For BaSrZrSnO6 (F-43m), we look for the strain along [001] under uniaxial stress that brings the density to 6.30 g/cm³, allowing a tolerance of 0.01 g/cm³. Each run is a PBEsol calculation in the unnamed code. We are restricted here to a fixed set of settings, namely -1.5, 0, +1.5 and +3 %.

The first run, at +3 %, gives 6.19 g/cm³. We know that stretching a crystal usually lowers its density. With the current value too low, this points to 0 % as the next setting, and the run there gives 6.30 g/cm³. This is within the tolerance, so the search ends here.